To find a crystal with a minimum direct gap of 4.3 eV (tolerance 0.1 eV) among 11 crystals of three elements, we calculated candidates individually with LDA in ABINIT. Values of the volume per atom from earlier calculations are available for all candidates and are collected in the table below.

```
candidate         structure  volume per atom (Å³)
SrWO4                I4_1/a                13.699
MgBeSe2                P3m1                20.667
MgGeAs2               I-42d                23.916
Al5InN6               P-3m1                 8.725
ZrSnO3     cubic perovskite                13.754
CaSiO3     cubic perovskite                 8.793
B3AsP2                 P3m1                11.932
B3Sb2As                P3m1                16.049
BaSr3O4               Pm-3m                17.348
Li8TiO6              P6_3cm                 8.948
NbFeSb         half-Heusler                16.661
```

Guided by earlier results for crystals of three elements, candidates were chosen on the basis that a larger volume per atom mostly goes with a smaller minimum direct gap among them. Starting with B3AsP2, we obtain a minimum direct gap of 2.6 eV. Next, CaSiO3 was chosen for its smaller volume per atom of 8.793 Å³, since the previous value was too low. It yields 5.5 eV. From the last two results, a straight line meets the target at a volume per atom of roughly 10.092 Å³. Among those left, Li8TiO6 is nearest with 8.948 Å³, and its result is 4.3 eV. Accordingly, this is the crystal being sought, found after three runs.